On the biaxial strain in the (0001) plane required for a target density in AlGa5As6 (P3m1)

The aim is to find the biaxial strain in the (0001) plane that brings the density of AlGa5As6 (P3m1) to 4.875 g/cm³ within 0.020 g/cm³, using PBEsol calculations performed in GPAW. The available runs are restricted to the settings -2.4, -1.2, 0, +1.2 and +2.4 %.

The initial run is made at 0 % and gives 4.962 g/cm³.

As the current value is too high and stretching a crystal usually lowers its density, the search moves to +2.4 %. The result there is 4.790 g/cm³.

The last two results, joined by a straight line, reach the target at roughly +1.2 %. At +1.2 %, the nearest available setting, the result is 4.876 g/cm³.

The value is within the tolerance of the target, so the search stops here, after three runs in total.

For reference, the complete sequence of runs is tabulated below.

```
strain (%)  density (g/cm³)
0                     4.962
2.4                   4.790
1.2                   4.876
```